# Searching crystals of three elements for a chosen effective electron mass

An effective electron mass of 0.45 mₑ, within 0.04 mₑ, is wanted from one of 13 crystals of three elements. Calculations with LDA in VASP 6.6.1 test the candidates one after another. Earlier calculations give the minimum direct gap of each candidate:

| candidate | structure | minimum direct gap (eV) |
|---|---|---|
| Si5SnC6 | P3m1 | 2.4 |
| Y3AlO6 | R-3 | 4.6 |
| IrAsS | Pmn2_1 | 1.4 |
| ZnSnO3 | C2/m | 1.0 |
| SiGe3O8 | C2 | 3.5 |
| LiBiF4 | R-3m | 4.2 |
| Ga2InN3 | P-3m1 | 0.5 |
| Al2SbAs | Pmn2_1 | 0.8 |
| YGa2N3 | P2_1/m | 1.3 |
| CsCdCl3 | cubic perovskite | 2.3 |
| ZrGeO4 | Pmmn | 1.3 |
| In4AsP3 | Pmm2 | 0.3 |
| Si2CO6 | C2 | 6.4 |

Earlier results on crystals of three elements show minimum direct gap and effective electron mass rising together in most cases. So a larger minimum direct gap points to a larger effective electron mass.

1. We start with ZnSnO3, which gives 0.18 mₑ.
2. The value is too low. Next comes CsCdCl3, whose minimum direct gap is larger, at 2.3 eV. It gives 0.24 mₑ.
3. That is too low. So we take a crystal with a larger minimum direct gap: SiGe3O8, at 3.5 eV. It gives 0.47 mₑ.

This is the crystal we looked for.